This search asks at which pressure HfRuPb2O6 (P4/mmm) reaches a lattice parameter c of 8.0374 Å, within 0.0060 Å. The unnamed code with PBE supplies the values. Only the settings 0, 3, 6 and 9 GPa are available for a run, and the search stays within them.

We start at 0 GPa and obtain 8.1528 Å. At this point the value is too high. The next run uses 3 GPa, because pressure usually shortens the lattice parameters, and it gives 8.1200 Å. From a straight line through the last two points, the target lies at about 10.6 GPa. The nearest setting, 9 GPa, gives 8.0410 Å. This lies within the tolerance, so the search stops after three runs.